# Finding a target Debye temperature among crystals of space group C2

Out of 8 crystals of space group C2, we want one whose Debye temperature comes to 514 K, with a tolerance of 10 K. The Debye temperature is computed with PET-OMat-S+D3(BJ) in UPET 0.3.1, one candidate after another. For each candidate, the volume per atom is known from previous calculations:

| candidate | volume per atom (Å³) |
|---|---|
| Al3GaRu2 | 13.68 |
| Mg3Zn2CdHg2Te8 | 32.40 |
| AlGa3Ru2 | 13.87 |
| TiWO5 | 11.40 |
| Al3Ga2InSb6 | 29.91 |
| Al3GaCd2Se8 | 25.36 |
| Si3Ge3N8 | 10.48 |
| TaNbBi2 | 22.48 |

The choice is guided by what earlier results show for crystals of space group C2: where the volume per atom is larger, the Debye temperature is mostly lower.

For Si3Ge3N8, the first crystal we try, the result is 787 K.

We are above the target. The next crystal, TaNbBi2, has a larger volume per atom (22.48 Å³) and gives 213 K.

From a straight line through the last two results, the target should sit at a volume per atom of about 16.19 Å³. AlGa3Ru2, with 13.87 Å³, is the nearest remaining candidate and gives 436 K.

A linear estimate from the last two results points to a volume per atom of roughly 10.86 Å³. The closest candidate left is TiWO5, at 11.40 Å³, which gives 507 K.

With this result, the crystal we were after has been found.